The question here is which of 10 crystals of space group P6/mmm has an elastic constant C11 of 154 GPa, within 9 GPa. The elastic constant C11 is calculated for one candidate at a time with SevenNet-l3i5 in SevenNet 0.13.0. For each candidate, the volume per atom is already known from earlier calculations and is given in the following table.

```
candidate,volume per atom (Å³)
YCo3NiB,12.4
MgFeB4,8.1
AgRu3Si2,15.9
InNi3Sn2,17.6
MoO3,15.5
TiB2,8.6
LaCo3Si2,14.6
TiCo6Si6,11.8
IrPb,22.1
Ni3AuSn2,17.2
```

As earlier results for crystals of space group P6/mmm show, those with a larger volume per atom tend to have a lower elastic constant C11, which serves as a guide in choosing candidates. A first calculation for AgRu3Si2 yields 224 GPa. Since the value is too high, a crystal with a larger volume per atom is chosen next. This is InNi3Sn2, with 17.6 Å³, and it gives 152 GPa. Since the result is close enough to the target of 154 GPa, this is the crystal sought, found after two runs.